The question here is at which share of V replaced by Ge the volume per atom of VS2 (rutile) reaches 18.40 Å³, within 0.08 Å³. We answer it with r2SCAN+D3(BJ) calculations in the unnamed plane-wave code. The calculations are restricted to the following settings: 0, 25, 50 and 100 %.

The initial setting is 50 %, and it gives 18.65 Å³.

The first value is too high. A run at 25 % is needed to establish the direction, and it gives 18.24 Å³.

The search ends without a setting inside the tolerance. The target of 18.40 Å³ falls between the results for 25 % and 50 %, which are adjacent among the available settings, yet both miss it. 25 % comes closest, with 18.24 Å³. Interpolating linearly between the two gives an estimate of about 35 %.